The aim is to find which of 11 crystals with the zinc-blende structure has a minimum direct gap of 1.492 eV, within 0.100 eV. The minimum direct gap is calculated for one candidate at a time with TPSS in VASP. Earlier calculations provide the volume per atom of all candidates. They are collected in the table below.

| candidate | volume per atom (Å³) |
|---|---|
| GaN | 11.63 |
| BAs | 13.90 |
| AlSb | 29.91 |
| GaP | 20.60 |
| SiGe | 21.85 |
| CdSe | 29.81 |
| CdTe | 36.13 |
| ZnSe | 22.96 |
| BN | 5.96 |
| AlN | 10.55 |
| CdS | 26.13 |

The candidates are crystals with the zinc-blende structure. For such crystals with the zinc-blende structure, earlier results link a larger volume per atom with a smaller minimum direct gap in most cases. The choice relies on this link. SiGe is calculated first and gives 1.625 eV. The result is too high, so the next candidate has a larger volume per atom: CdS, at 26.13 Å³. It gives 1.236 eV. Fitting a straight line to the last two points gives a target volume per atom near 23.31 Å³. ZnSe, with 22.96 Å³, is the nearest candidate left and gives 1.457 eV. The result matches the target of 1.492 eV within the tolerance, so this crystal is the one sought.